## The biaxial strain in its plane needed for a given film height of Bi2Te3 (single layer)

The aim is a film height of 7.440 Å for Bi2Te3 (single layer), within 0.008 Å, by changing the biaxial strain in its plane. Each setting was calculated with PBEsol, using GPAW. Keep in mind that we can only run the calculations at -1, -0.5, 0, +0.5 and +1 %, so the answer has to be one of those settings.

The first run, at 0 %, gives 7.505 Å. That lies above the target, and from one run there is no way to know the right direction. So I checked +0.5 %, and it gives 7.465 Å. From the last two runs, a linear estimate gives about +0.81 %. Taking the nearest available setting, +1 %, the result is 7.425 Å. Neither +0.5 % nor +1 % gives a value within the tolerance, although the target of 7.440 Å lies between their results and they are adjacent settings. The closest is +1 %, with 7.425 Å. A linear estimate places the target at about +0.81 %.